Our aim is to tune the biaxial strain in its plane until the minimum direct gap of WSeS (single layer) equals 1.723 eV within 0.040 eV, with every step computed using PBEsol in VASP 6.6.1. The calculations, however, can only be carried out at -1.5, 0, +1.5 and +3 %, and at no other settings.

At 0 %, the initial run gives a value of 1.832 eV. So far the value is above the target. To learn which way to go, we make a second run at -1.5 %, and it returns 2.057 eV. The last step went the wrong way, so the next run is at +3 %, on the other side. It gives 1.456 eV. The linear estimate based on the two most recent runs is about +1.0 %. Since +1.5 % is the nearest setting available, we calculate there and find 1.631 eV. Between the neighbouring settings 0 % and +1.5 % the result passes the target of 1.723 eV, but neither of them lands within the tolerance. The search therefore stops here, with +1.5 % as the closest setting at 1.631 eV. Drawing a straight line between the two results, one would expect to hit the target at about +0.8 %.